The question here is which pressure brings the lattice parameter a of TaGaAs2Br2 (Pm) to 5.74 Å, within 0.01 Å. I ran PBE+D3(BJ) in VASP 6.6.1 to find it. The available runs cover 0, 0.5, 1 and 1.5 GPa and nothing in between.

At 1 GPa the result is 5.77 Å.

At this point the value was too high, and it is known that pressure usually shortens the lattice parameters. Following that, I tried 1.5 GPa, which gave 5.74 Å. So the answer is 1.5 GPa, where the value is 5.74 Å, close enough to 5.74 Å. I needed two runs.